## Finding the share of Se replaced by S that gives ZrHf3Te4Se4 (Cm) a chosen mean nearest-neighbour distance

The question here is at which share of Se replaced by S the mean nearest-neighbour distance of ZrHf3Te4Se4 (Cm) reaches 2.6679 Å, within 0.0040 Å. We answer it with calculations using PBE+D3(BJ) in VASP 6.6.1. Results can be looked up for the settings 0, 25, 50, 75 and 100 %, but not for any intermediate setting.

We start at 0 %, which gives 2.7342 Å.

With the first run at the edge of the range and its value too high, there is just one direction left. We continue with 50 % and obtain 2.6681 Å.

This meets the target within the tolerance. In total the search took two runs.